**Finding the pressure that sets the maximum zone-centre phonon frequency without LO shift of AlGaIn2O6 (P-6m2)**

Target: a maximum zone-centre phonon frequency without LO shift of 718.0 cm⁻¹ for AlGaIn2O6 (P-6m2), within 2.0 cm⁻¹. Setting: pressure. Method: SevenNet-l3i5 in SevenNet. Calculations are available only at 0, 3, 6 and 9 GPa.

A first run at 0 GPa yields 677.6 cm⁻¹. The search began at an end of the available settings. That result falls short of the target. The next candidate is 6 GPa, on the only side left. It yields 705.2 cm⁻¹. A linear estimate from the last two runs gives about 8.8 GPa. We run at 9 GPa, the closest setting, and obtain 718.9 cm⁻¹. The tolerance is met, and the search ends here.